For CsPbCl3 (cubic perovskite), we seek the share of Cl replaced by I that brings the formation energy to -1.299 eV/atom, allowing a deviation of 0.020 eV/atom. The values come from VASP 6.6.1 calculations with r2SCAN. Calculations are available at 0, 33.3, 66.7 and 100 % and at no other settings.

The search opens with a run at 0 %, which gives -1.753 eV/atom. Too low a value from the first run, made at the end of the available range, leaves only one direction open. The next run therefore uses 66.7 % and gives -1.450 eV/atom. A linear estimate from the last two results puts the target near 100 %. The closest setting that can be used is 100 %, where the result is -1.308 eV/atom. That is close enough to the target of -1.299 eV/atom, so no further run is needed.